A search among crystals of four elements for a specified formation energy

Among 12 crystals of four elements, a crystal with a formation energy of −3.200 eV/atom, within 0.100 eV/atom, is sought. The candidates are calculated individually with r2SCAN+rVV10 in the unnamed code. Known values of mean atomic mass for the candidates are listed in the following table.

```
candidate	mean atomic mass (u)
Y2Bi2AsCl (P3m1)	117.69
ScAl3Ga4O12 (P1)	29.84
TaSn2SeS5 (Cm)	73.07
LaScTa2S8 (Cm)	66.85
GaB2SbAs2 (P3m1)	60.49
Pb3BPO3 (P6_3/mmc)	88.92
RbY2CuS4 (Cmcm)	56.88
InCu4Sn2Sb (I4/mmm)	91.02
Ga2GeSb2Te7 (P3m1)	112.40
HfMoTe2Se2 (P3m1)	114.60
SrZr2PbO6 (Pmm2)	57.33
In2Ag3BiO6 (C2/m)	71.52
```

Earlier results for crystals of four elements show that those with a higher mean atomic mass mostly also have a higher formation energy. This relation guides the choice of the next candidate.

The first result, for Y2Bi2AsCl, is −0.840 eV/atom. Being too high, the last result points to a lower mean atomic mass. SrZr2PbO6, with 57.33 u, is calculated next and gives −3.186 eV/atom. This candidate satisfies the target within the tolerance, which completes the search after two runs.